Question: at what strain along [110] under uniaxial stress does the minimum direct gap of Ba2ZrHfO6 (P4/mmm) reach 3.360 eV, within 0.004 eV? I answered this with WC calculations in GPAW. Geometries come from an earlier relaxation with PBEsol. There are no runs outside -1.5, -1, -0.5 and 0 %, so intermediate settings cannot be checked.

At 0 % the result is 3.446 eV. Too high at the extreme setting means the remaining settings are all on one side. The next run uses −0.5 % and returns 3.439 eV.

That step went the right way but not far enough, so next is −1 %: 3.409 eV. A straight line through the last two runs hits the target at about −1.82 %. The nearest available setting is −1.5 %, which gives 3.362 eV. That is close enough to 3.360 eV to be within the tolerance, so no further runs are needed.